The task is to pick from 11 crystals of four elements the one whose longitudinal speed of sound is 6.822 km/s, to within 0.200 km/s. Each candidate in turn is calculated with PET-OMat-S, using UPET. We already have the mean atomic mass for all candidates. The table lists it.

| candidate | structure | mean atomic mass (u) |
|---|---|---|
| AlGa2In2P5 | Imm2 | 55 |
| TiWMoC2 | R3m | 70 |
| Al8CoNi4Rh | P2/m | 44 |
| TiAl4Ag2Mo | P4/mmm | 58 |
| SnPb5Se3S3 | Cm | 124 |
| Sn2PbTe2Se | P3m1 | 130 |
| Nb2Mo2Se5S | Pm | 80 |
| HfTiV2O8 | P1 | 38 |
| Ta2MoCN2 | Amm2 | 83 |
| AlGa2In3P6 | Pm | 58 |
| V2MnCoSb2 | R3m | 77 |

A guide for crystals of four elements: when the mean atomic mass is higher, the longitudinal speed of sound is mostly lower. Earlier results show this. Starting with Nb2Mo2Se5S, we obtain 3.969 km/s. The value is too low. Next comes HfTiV2O8, whose mean atomic mass is lower, at 38 u. It gives 7.440 km/s. Assuming a straight line through the last two results, the target lies at a mean atomic mass of about 45 u. We pick Al8CoNi4Rh, whose mean atomic mass of 44 u is closest, and get 6.859 km/s. That matches the target of 6.822 km/s. The search ends here.